The pressure required for LiBr (rock salt) to have a heat capacity at 300 K of 22.0 J/(K·mol of atoms), within a tolerance of 0.2 J/(K·mol of atoms), is found through a series of PBEsol calculations in Quantum ESPRESSO 7.5. Calculations are available only at the settings 0, 5, 10 and 15 GPa.

The first run, at 0 GPa, gives 25.4 J/(K·mol of atoms). The value from the first run, made at the end of the available range, is too high. The search accordingly moves to the settings that remain on one side, beginning with 5 GPa, which gives 23.5 J/(K·mol of atoms).

A linear estimate from the last two results places the target near 8.9 GPa. The closest setting available, 10 GPa, yields 22.6 J/(K·mol of atoms). By a linear estimate through the last two points, the target lies at about 13.3 GPa. The next run therefore uses 15 GPa and gives 22.0 J/(K·mol of atoms). This is within the tolerance, and the search ends after four runs.